Finding the biaxial strain in the (0001) plane at which ZnS (P6_3mc) reaches a given volume per atom

The task is to determine at which biaxial strain in the (0001) plane the volume per atom of ZnS (P6_3mc) comes to 19.113 Å³ within 0.060 Å³. Each run is a PBEsol calculation in VASP 6.6.1. We are restricted to the settings -1.2, 0, +1.2 and +2.4 %, and no other runs can be performed.

Starting at 0 %, we find 19.237 Å³. So far the value is too high. Since stretching a crystal usually gives it more volume, the next setting should lie on the side that corrects this, and we therefore try −1.2 %, which gives 18.927 Å³. The search therefore ends without a setting that satisfies the tolerance. Between the neighbouring settings −1.2 % and 0 % the result passes through the target of 19.113 Å³, but neither run lands close enough to it. The best we can offer is 0 %, with 19.237 Å³. Interpolating linearly between the two results, we would expect to reach the target at about −0.5 %.